Sought is the biaxial strain in the (010) plane at which WMo (Cmmm) has a strain normal to the plane of −0.715 %, within 0.100 %. Calculations with PBE in VASP are used. Calculations can be carried out only at -1.5, -0.75, +0.75 and +1.5 %.

A first run is made at +1.5 %, giving −1.342 %. It is known that a crystal that is stretched in a plane usually gets thinner across it. With the current value too low, −0.75 % was therefore chosen next, and 0.693 % was obtained. The linear estimate based on the last two runs is +0.81 %. Taking the nearest available setting, +0.75 %, yields −0.672 %. With this, −0.715 % is matched within the tolerance after three runs, and the search is closed.